We want the volume per atom of KLiBi2O6 (R32) to be 13.23 Å³, give or take 0.06 Å³. The setting we change is the pressure. Each run is a PBEsol calculation in VASP. Keep the available settings in mind. They are 0, 3, 6, 9 and 12 GPa, and nothing in between.

First run: at 0 GPa, we get 13.59 Å³.

The last value was too high. Since pressure lowers the volume per atom, the right move is toward 3 GPa. The result there is 13.21 Å³. The search ends here, after two runs, since this result meets the target within the tolerance.